### Finding the strain along [001] under uniaxial stress that gives Mg4Zn3O7 (Cm) a set mean nearest-neighbour distance

Task: find the strain along [001] under uniaxial stress at which the mean nearest-neighbour distance of Mg4Zn3O7 (Cm) reaches 2.1078 Å within 0.0010 Å, using PBEsol calculations in VASP. The available settings are -3, -1.5, 0, +1.5 and +3 %, and no others.

A first run at -1.5 % yields 2.0990 Å. Value too low. Since stretching a crystal usually moves its atoms apart, next: +1.5 %, giving 2.1103 Å. The target lies between the results at -1.5 % and +1.5 %, so 0 % comes next and gives 2.1045 Å. Neither 0 % nor +1.5 %, adjacent settings whose results straddle 2.1078 Å, is within the tolerance. The nearer result is that of +1.5 %, 2.1103 Å, and interpolating between the two gives roughly +0.9 %.